Which of 12 crystals of two elements has a density of 2.046 g/cm³, within 0.300 g/cm³? Each candidate is calculated in turn. The calculations use LDA in the unnamed plane-wave code.

The table below gives the known mean atomic mass of each candidate.

| candidate | mean atomic mass (u) |
|---|---|
| As2Se (I4_1/amd) | 76 |
| LaBi (rock salt) | 174 |
| SiC (wurtzite) | 20 |
| BeTe (zinc blende) | 68 |
| AlCo3 (Cu3Au type) | 51 |
| YAu (Cmcm) | 143 |
| SiO2 (P6_522) | 20 |
| CaSe (zinc blende) | 60 |
| Mg2Sn (antifluorite) | 56 |
| Al2Cu (P4/mmm) | 39 |
| Ti2Ag (I4/mmm) | 68 |
| Mg2Si (antifluorite) | 26 |

The candidates are crystals of two elements. For such crystals of two elements, earlier results link a higher mean atomic mass with a higher density in most cases. The choice relies on this link.

Ti2Ag is calculated first. Its density is 7.042 g/cm³. This lies above the target. The search moves to a lower mean atomic mass. The candidate is SiO2 (20 u), and it gives 1.867 g/cm³. It matches the target of 2.046 g/cm³. The search stops after two runs.